Which pressure gives Mg4As2O9 (P-3) a band gap of 1.716 eV, to within 0.020 eV? Calculations with PBE in VASP are used to find out. Consider only 0, 2, 4, 6 and 8 GPa, since runs at any other setting are not possible here.

At 0 GPa, the calculation yields 1.480 eV.

The first value is too low, and it was obtained at an end of the range. Only one direction is left. Setting 4 GPa gives 1.635 eV.

The line through the two most recent results meets the target at roughly 6.1 GPa. Rounded to an available setting, this is 6 GPa, giving 1.710 eV.

The tolerance is satisfied, and the search is complete.